The question is which of 11 crystals that contain platinum reaches an elastic constant C12 of 106.88 GPa, within 6.00 GPa. I compute the candidates one by one with SevenNet-0 in SevenNet.

For each candidate, the volume per atom is available from earlier calculations:

| candidate | volume per atom (Å³) |
|---|---|
| ScPt3 (Cu3Au type) | 16.100 |
| La2PdPtBi2 (R3m) | 28.276 |
| FeHgPt2 (P4/mmm) | 16.189 |
| Al2CoPt (P4/mmm) | 13.122 |
| Al2CuPtRu2 (P4mm) | 13.586 |
| Al7Pt3 (Im-3m) | 17.109 |
| CoNiPt4Ru2 (R-3m) | 14.127 |
| PtRhRu2 (P3m1) | 14.532 |
| CoNiPtSi6 (P3m1) | 14.049 |
| CoPt7 (Fm-3m) | 15.270 |
| TaPt6Mo (P-6m2) | 15.826 |

My choice was guided by earlier results for crystals that contain platinum. In these, a larger volume per atom mostly comes with a lower elastic constant C12.

Starting with CoNiPt4Ru2, I obtain an elastic constant C12 of 245.23 GPa. The result is too high. I move to a larger volume per atom and try Al7Pt3 (17.109 Å³), which gives 97.50 GPa. A linear estimate from the last two results points to a volume per atom near 16.920 Å³. The closest remaining candidate is FeHgPt2, at 16.189 Å³, which gives 139.27 GPa. I am ending the search without a match. From the results so far and the rule that guided the search, the crystal I want should have a volume per atom between 16.189 Å³ and 17.109 Å³, but none of the untried candidates falls in that range. The closest result was that of Al7Pt3, at 97.50 GPa.